This search looks among 8 films that contain hydrogen for one whose electron affinity is 1.131 eV within 0.050 eV, calculating candidates one by one with PBEsol in VASP.

The band gap of each candidate is known from earlier calculations and is listed in the following table.

<table>
<tr><th>candidate</th><th>crystal structure</th><th>film</th><th>band gap (eV)</th></tr>
<tr><td>Zr3Si3H2N6F4(010)</td><td>–</td><td>7 Å, H at the surface</td><td>2.47</td></tr>
<tr><td>LiTeH(110)</td><td>Pmc2_1</td><td>7.4 Å</td><td>2.65</td></tr>
<tr><td>YbH2(110)</td><td>Pnma</td><td>4.4 Å</td><td>2.92</td></tr>
<tr><td>SrCaH4(010)</td><td>Pmc2_1</td><td>6.9 Å</td><td>2.78</td></tr>
<tr><td>La4H3N3(100)</td><td>P2/m</td><td>18.0 Å</td><td>1.26</td></tr>
<tr><td>CsHF2(100)</td><td>–</td><td>9 Å, F at the surface</td><td>6.36</td></tr>
<tr><td>Cs3H3Cl2F4(100)</td><td>–</td><td>9 Å, Cl at the surface</td><td>4.90</td></tr>
<tr><td>NaHS(100)</td><td>–</td><td>11 Å, Na at the surface</td><td>3.00</td></tr>
</table>

Earlier results for films that contain hydrogen show that those with a larger band gap mostly have a smaller electron affinity, and this guided the choice of candidates.

The first calculation, for NaHS(100), yields 1.989 eV.

The result is above the target, so Cs3H3Cl2F4(100), with a larger band gap of 4.90 eV, is calculated next and gives 2.015 eV.

The result for Cs3H3Cl2F4(100) moved away from the target, against the rule of thumb, so the band gap is not all that counts. The search continues. To bring the result down, we choose a crystal with a larger band gap, CsHF2(100) at 6.36 eV, which gives 1.103 eV.

This is the crystal that was sought, and the search ends here.